For TiBrN (Pmmn), we search for the strain along [001] under uniaxial stress that brings the maximum zone-centre phonon frequency without LO shift to 581.7 cm⁻¹. A result within 0.4 cm⁻¹ counts as a match. The method is MACE-MPA-0+D3(BJ), and the program is MACE 0.3.16. Only the following settings are possible for the runs: -4.5, -3, -1.5 and 0 %.

We begin with a run at 0 %. It gives 585.9 cm⁻¹. The search started at one end of the range, and the result was too high. That leaves only the settings on one side. I chose -1.5 % for the next run. The result was 583.9 cm⁻¹.

A linear estimate from the last two runs gives about -3.1 %. The closest setting we have is -3 %. The run there gives 581.5 cm⁻¹. This is within the tolerance of the target, so the search ends.